The problem is to find which of 12 crystals that contain carbon has an elastic constant C11 of 520.86 GPa, within 20.00 GPa. The elastic constant C11 is calculated with PET-MAD-S 1.6 in UPET, for one candidate at a time. The table below lists the formation energy of the candidates, as obtained in earlier calculations.

<table>
<tr><th>candidate</th><th>structure</th><th>formation energy (eV/atom)</th></tr>
<tr><td>NbC</td><td>zinc blende</td><td>−0.136</td></tr>
<tr><td>BaCd2TeC</td><td>P3m1</td><td>−0.097</td></tr>
<tr><td>Ta3NbC4</td><td>Pm-3m</td><td>−0.724</td></tr>
<tr><td>Ta2Nb3C5</td><td>P-6m2</td><td>−0.329</td></tr>
<tr><td>Hf2TaSi3C6</td><td>P3m1</td><td>−0.202</td></tr>
<tr><td>SiSnC3</td><td>R3m</td><td>0.731</td></tr>
<tr><td>GeSn2C</td><td>P3m1</td><td>0.623</td></tr>
<tr><td>Hf4C3N</td><td>Pm-3m</td><td>−1.379</td></tr>
<tr><td>Si4SnC5</td><td>P3m1</td><td>−0.006</td></tr>
<tr><td>HfC</td><td>rock salt</td><td>−1.123</td></tr>
<tr><td>NbWCN</td><td>P4/mmm</td><td>−0.288</td></tr>
<tr><td>Ti4MoC2N3</td><td>R3m</td><td>−1.362</td></tr>
</table>

For crystals that contain carbon, earlier results indicate that the elastic constant C11 is mostly lower where the formation energy is higher. The choice of candidate is guided accordingly.

Starting with HfC, we obtain 494.11 GPa. The value lies below the target, which points to a crystal with a lower formation energy. For Ti4MoC2N3, with −1.362 eV/atom, the result is 443.31 GPa. The result for Ti4MoC2N3 has moved away from the target, contrary to the rule of thumb. Evidently the formation energy is not all that determines the outcome. The search continues. Since the value is too low, the next candidate should have a lower formation energy. We choose Hf4C3N (−1.379 eV/atom), which gives 517.38 GPa. This meets the requirement, and the search is complete after three runs.